The question was at which pressure the lattice parameter c of YC2 (I4/mmm) reaches 6.07 Å, within 0.01 Å. We answered it with r2SCAN calculations in VASP 6.6.1. The possible settings were 0, 3, 6 and 12 GPa, and runs were restricted to these.

The search began at 3 GPa. The result was 6.15 Å. Because pressure usually shortens the lattice parameters and the last result was too high, the next setting followed directly: 12 GPa. Its run gave 6.07 Å. It lay within the tolerance, and the search stopped there.